Selecting a candidate by formation energy from crystals of space group Imm2 that contain phosphorus

Using VASP 6.6.1 with PBEsol, 16 crystals of space group Imm2 that contain phosphorus are screened one at a time for a formation energy of -0.22 eV/atom, within 0.04 eV/atom. The table below lists the volume per atom of each candidate, taken from earlier calculations.

| candidate | volume per atom (Å³) |
|---|---|
| Al2GaIn2P5 | 22.19 |
| Sn2Pb4P2O13 | 12.38 |
| Ga2InAsP2 | 22.54 |
| GaIn2AsP2 | 24.40 |
| Ta2Nb4AsP5 | 15.78 |
| B5P3N2 | 9.10 |
| In7As2P5 | 26.18 |
| Ga2InP3 | 21.72 |
| GaB2P3 | 13.98 |
| In3Sb2P | 31.27 |
| Al2GaP2N | 16.71 |
| Al3PN2 | 13.07 |
| AlGa2P2N | 16.59 |
| Al7As2P3N2 | 17.50 |
| GaIn2Sb2P | 29.32 |
| Al2AsP | 17.06 |

For crystals of space group Imm2 that contain phosphorus, earlier results link a larger volume per atom to a higher formation energy in most cases. The choice of candidates follows that trend.

1. The first candidate is Al2GaIn2P5, and its formation energy comes out as -0.38 eV/atom.
2. Since the result falls short, GaIn2AsP2 is chosen for its larger volume per atom of 24.40 Å³. Result: -0.25 eV/atom.

At -0.25 eV/atom, GaIn2AsP2 satisfies the target in two runs.